Which of 8 crystals of space group Fd-3m has a density of 1.67 g/cm³, to within 0.20 g/cm³? Each candidate is calculated in turn with PBE in the unnamed code. Each candidate's mean atomic mass is available beforehand and is given in the table.

```
candidate,mean atomic mass (u)
TiO2,26.6
CsSe2O6,43.0
MnTe2,103.4
MnSe2,71.0
NaAu,110.0
Nb2C,65.9
MnO2,29.0
MnS2,39.7
```

Candidates are picked using a trend seen in earlier results for crystals of space group Fd-3m, where a higher mean atomic mass mostly goes with a higher density. The first calculation, for Nb2C, gives a density of 7.70 g/cm³. The value is above the target. The next candidate has a lower mean atomic mass: MnO2, at 29.0 u, which gives 4.31 g/cm³. Too high, so TiO2 is chosen next for its lower mean atomic mass of 26.6 u. Its result is 1.79 g/cm³. This crystal is therefore the one that was looked for, and no further candidates need checking.